The question here: at what biaxial strain in the (0001) plane does the mean nearest-neighbour distance of ScGa2InO6 (R3) reach 1.9863 Å, within 0.0020 Å? We answer it with MACE-MPA-0+D3(BJ) calculations in MACE 0.3.16. In this set of calculations, runs are possible at 0, +1, +2 and +3 % and nowhere in between.

Our first calculation is at 0 %, and it gives 1.9735 Å. We are too low at the moment. Recall that stretching a crystal usually moves its atoms apart. Following that, we try +1 % next, which gives 1.9827 Å.

That step went the right way but not far enough, so we go further, to +2 %. It gives 1.9921 Å. The results for the neighbouring settings +1 % and +2 % bracket 1.9863 Å, but both fall outside the tolerance. The nearest is +1 %, at 1.9827 Å. If we interpolate in a straight line, the target sits at about +1.4 %.